The question is which of 8 crystals of space group P4/mmm that contain oxygen has a shear modulus of 58.81 GPa, to within 2.00 GPa. To answer it, we calculate the shear modulus candidate by candidate, using LDA in VASP. Before we start, it helps to look at the formation energy of each candidate. These values come from earlier calculations:

```json
[
  {"candidate": "Ca2ZrSnO6", "formation energy (eV/atom)": -3.012},
  {"candidate": "Sr2TiMnO6", "formation energy (eV/atom)": -3.116},
  {"candidate": "Ba2TaAlO6", "formation energy (eV/atom)": -3.378},
  {"candidate": "Ba2HfPbO6", "formation energy (eV/atom)": -2.928},
  {"candidate": "SrNbSeO2", "formation energy (eV/atom)": -2.374},
  {"candidate": "Sr2ZrPbO6", "formation energy (eV/atom)": -2.826},
  {"candidate": "Ba2ZrPbO6", "formation energy (eV/atom)": -2.885},
  {"candidate": "Ca2ZrPbO6", "formation energy (eV/atom)": -2.669}
]
```

Earlier results for crystals of space group P4/mmm that contain oxygen show that those with a higher formation energy mostly have a lower shear modulus. We use this to guide our choice.

We begin with Ca2ZrPbO6, and the result is 70.74 GPa. To bring the value down, we go to a crystal with a higher formation energy: SrNbSeO2, at -2.374 eV/atom. This gives 59.63 GPa. This is close enough to 58.81 GPa: SrNbSeO2 gives 59.63 GPa. In total, we made two runs.